For HfNiGe (half-Heusler), I searched for the biaxial strain in the (001) plane that brings the strain normal to the plane to −1.428 % ± 0.100 %. All runs used PBE in CP2K 2026.2. I can only run calculations at the following settings: -2, -1, +1 and +2 %.

At −2 %, the first result was 1.570 %.

The value so far is too high. Since a crystal that is stretched in a plane usually gets thinner across it, I moved to −1 %, which gave 0.757 %.

From a straight line through the last two runs I expected the target near +1.7 %. The run at +2 %, the nearest setting, gave −1.381 %.

The result lies within the tolerance of the target, so no further runs are needed.

I summarize the runs in the table that follows, keeping the order in which they were run.

```
strain (%),normal strain (%)
-2,1.570
-1,0.757
2,-1.381
```